The question here is at which biaxial strain in the (100) plane the volume per atom of InAlN2 (Cm) reaches 13.245 Å³, within 0.030 Å³. We answer it with calculations using r2SCAN in VASP. Keep in mind that runs exist for -1.2, 0, +1.2 and +2.4 % only.

At +1.2 %, the first run gives 13.030 Å³. The value so far is too low. Since stretching a crystal usually gives it more volume, the next run moves to +2.4 %, which gives 13.229 Å³. That is close enough to the target of 13.245 Å³, and the search ends after two runs.